Calculations with PBE+D3(BJ) in VASP 6.6.1 are used to find a suitable biaxial strain in the (0001) plane for MoSnS4 (P-6m2). The target is a maximum zone-centre phonon frequency without LO shift of 418.68 cm⁻¹. The tolerance is 1.00 cm⁻¹. Only the settings -2, -1, 0, +1 and +2 % are available for runs.

The starting setting is -2 %. The calculated value there is 438.95 cm⁻¹. With 0 %, the second run gives 425.98 cm⁻¹. It is chosen because the first run, made at the end of the range, gave a value that is too high. Only one side of the range was left to search. A linear estimate from the last two runs puts the target near +1.1 %. The closest setting that can be used is +1 %. It gives 419.14 cm⁻¹. The result matches the target of 418.68 cm⁻¹ within the tolerance. No further runs are needed.